Target volume per atom for In2Ge2O7 (C2/m): search over pressure

At which pressure does the volume per atom of In2Ge2O7 (C2/m) come to 13.21 Å³, within 0.06 Å³? Calculations with revPBE+D3(BJ) in CP2K 2026.2 are used to answer this. Runs can be performed at 0, 2.5, 5, 7.5 and 10 GPa, and at no other setting.

The search starts at 7.5 GPa, with a result of 12.58 Å³. It is known that pressure lowers the volume per atom. As the value was too low, the search moved to 2.5 GPa, and the result was 13.05 Å³. Linear estimation from the last two runs places the target near 0.8 GPa. The closest available setting, 0 GPa, gives 13.33 Å³. Neither 0 GPa nor 2.5 GPa gives a result within the tolerance of the target value, although the target of 13.21 Å³ lies between their results and no setting lies between them. The best available result is 13.33 Å³, at 0 GPa. By linear interpolation, the target would be reached near 1.1 GPa.

All runs are collected in the following table in the order of execution.

\begin{tabular}{lr}
\hline
pressure (GPa) & volume per atom (Å³) \\
\hline
7.5 & 12.58 \\
2.5 & 13.05 \\
0 & 13.33 \\
\hline
\end{tabular}